Screening crystals of two elements for a target minimum direct gap

Target: a minimum direct gap of 1.78 eV, within 0.20 eV, among 14 crystals of two elements. Candidates are calculated sequentially with PBE0@PBE in GPAW 26.7.0. These calculations start from structures that had already been relaxed with r2SCAN+D3(BJ).

The mean atomic mass of each candidate is already known and is listed below.

\begin{tabular}{lrr}
\hline
candidate & structure & mean atomic mass (u) \\
\hline
HgTe & P3\_221 & 164.1 \\
SbBr3 & R-3 & 90.4 \\
BeCl2 & Ibam & 26.6 \\
As2Se3 & P2\_1/c & 77.4 \\
LiCl & I4/mmm & 21.2 \\
HfS3 & P2\_1/m & 68.7 \\
HgI & I4/mmm & 163.7 \\
BeBr2 & Ibam & 56.3 \\
PbO & Pbcm & 111.6 \\
AlCl3 & C2/m & 33.3 \\
SiBr4 & P2\_1/c & 69.5 \\
GeP & C2/m & 51.8 \\
HgSe & P3\_221 & 139.8 \\
HfS2 & CdI2 type & 80.9 \\
\hline
\end{tabular}

The search draws on a trend seen in earlier results for crystals of two elements, where a higher mean atomic mass mostly comes with a smaller minimum direct gap.

For the first candidate, LiCl, the result is 8.11 eV. Too high. The next choice is HgSe, whose mean atomic mass of 139.8 u is higher, and it yields 2.04 eV. Since the value is too high, HgI is tried next because of its higher mean atomic mass of 163.7 u. Its result is 3.27 eV. Unexpectedly, HgI moves the result away from the target, indicating that more than the mean atomic mass is at work. Further candidates are therefore calculated. Since the value is too high, HgTe is tried next because of its higher mean atomic mass of 164.1 u. Its result is 1.87 eV. That matches the target within the tolerance, and the search stops.